Among 14 crystals of space group P-3m1, one with an effective hole mass of 1.22 mₑ to within 0.04 mₑ was sought. Candidates were calculated one at a time with r2SCAN+rVV10 in VASP. Before these calculations, the structures had been relaxed with rev-vdW-DF2. The minimum direct gap of each candidate, known from earlier calculations, is listed in the following table.

```
candidate  minimum direct gap (eV)
In2Ge2O5                     0.627
BSbN2                        2.255
Ca2Bi2Se5                    1.102
Ge2Sb2S5                     0.489
Sc2Ge2S5                     1.077
CdPbTe2                      0.400
Ba2Bi2Se5                    0.710
MgGa2H8                      4.625
HfSnS4                       1.952
ZrSnS4                       1.853
GeSnS4                       1.328
Pb2Bi2Se5                    0.632
Ga2Ge2O5                     1.219
Sr2Bi2Se5                    0.892
```

In earlier results for crystals of space group P-3m1, a larger minimum direct gap usually came with a larger effective hole mass. Candidates were selected with this in mind.

The first candidate is HfSnS4, with a calculated effective hole mass of 0.82 mₑ. Below target. Next is BSbN2, chosen for its larger minimum direct gap (2.255 eV), with the result 0.59 mₑ. Against the expectation from the minimum direct gap, BSbN2 moves the result away from the target, showing that other factors matter as well. Since the value is below the target, the next choice is MgGa2H8, whose minimum direct gap is larger at 4.625 eV. The result is 1.25 mₑ. The search thus ends with this crystal, which meets the target within the tolerance.